## Tuning the volume per atom of AlInO3 (R3m) by varying the strain along [0001] under uniaxial stress

We look for the strain along [0001] under uniaxial stress that brings the volume per atom of AlInO3 (R3m) to 11.33 Å³, with a tolerance of 0.01 Å³, using PBE calculations in VASP. The runs are restricted to -0.8, 0, +0.8 and +1.6 %, and no other settings can be used.

We start at 0 %, which gives 11.25 Å³. At this stage the value is too low. We know that stretching a crystal usually gives it more volume, so we move to +0.8 % and obtain 11.29 Å³.

A straight line through the last two runs reaches the target at about +1.60 %. The nearest available setting is +1.6 %, which gives 11.33 Å³. The target of 11.33 Å³ is met within the tolerance, and the search ends here.